The search here runs through 11 crystals that contain selenium, looking for a Fermi velocity of 4.775 ×10⁵ m/s within 0.300 ×10⁵ m/s. Each candidate is calculated in turn with PBEsol, using SIESTA.

For every candidate, the mean nearest-neighbour distance is known from previous calculations:

```
candidate          mean nearest-neighbour distance (Å)
PtGeTeSe (P4/mmm)                                 2.77
GaSe (rock salt)                                  2.74
HgSnSe2 (R-3m)                                    2.89
PdSe (NiAs type)                                  2.63
NiCuSe2 (P3m1)                                    2.32
AuSbSe2 (R3m)                                     2.75
GaAgSeO (R3m)                                     2.37
NiSe (P4_2/mmc)                                   2.30
Hg2TeSe (R-3m)                                    2.89
V2TeSe (P-6m2)                                    2.66
CoPtSe2 (R-3m)                                    2.34
```

Earlier results for crystals that contain selenium show that those with a larger mean nearest-neighbour distance mostly have a higher Fermi velocity as well, which helps guide the choice.

First up is GaAgSeO, with a result of 4.207 ×10⁵ m/s. Since the value is below the target, PdSe follows, its mean nearest-neighbour distance of 2.63 Å being larger. It returns 4.600 ×10⁵ m/s. This is the crystal the search was looking for, found after two runs.